Our task is to find, among 8 crystals that contain zirconium, a crystal whose density equals 3.846 g/cm³ within 0.040 g/cm³. Calculations with rigid-ion Morse in LAMMPS 22 Jul 2025 are carried out for one candidate at a time. We have at our disposal the mean atomic mass of each candidate, listed in the table below.

```
candidate	structure	mean atomic mass (u)
Zr2TiGeO8	Cm	35.9
ZrTiO4	Pmmm	33.8
LiZr2AlO6	P4/mmm	31.2
SrZrO3	P4/mbm	45.4
Zr2GeO6	P-3m1	39.0
Zr2SiGeO8	I-4m2	34.3
SrCaZrTiO6	P4_2/m	36.3
ZrSi2GeO8	I-4	29.0
```

Since earlier results for crystals that contain zirconium show that a higher mean atomic mass mostly accompanies a higher density, we let the mean atomic mass guide the choice.

The search starts at Zr2TiGeO8, whose calculated density is 4.454 g/cm³. Since the value is too high, the next candidate should have a lower mean atomic mass. We choose LiZr2AlO6 (31.2 u), which gives 3.837 g/cm³. This meets the requirement, and the search is complete after two runs.